At what biaxial strain in the (0001) plane does the mean nearest-neighbour distance of GePbB2O6 (R-3) come to 1.5392 Å within 0.0010 Å? I determined this with PBEsol calculations in GPAW. The available runs cover -3, -1.5, 0, +1.5 and +3 % and nothing in between.

My first calculation is at 0 %. It gives 1.5502 Å. With the value too high, I used what is known from physics: stretching a crystal usually moves its atoms apart. That pointed me to -3 %, and the run gave 1.5391 Å. That is close enough, so no further runs were needed. An interpolation between the runs puts exactly 1.5392 Å at about -2.97 %.